The question is at which biaxial strain in the (001) plane the density of Mn2Fe3Ni7 (Fmmm) reaches 8.40 g/cm³, within 0.01 g/cm³. Calculations with MEAM in LAMMPS 22 Jul 2025 answer it. Calculations are available only at -1, -0.5, 0, +0.5 and +1 %.

The search starts at 0 %, which gives 8.30 g/cm³.

The result is too low, and because stretching a crystal usually lowers its density, the search moves to −1 %, where the value is 8.40 g/cm³.

With this value inside the tolerance, no further runs are needed.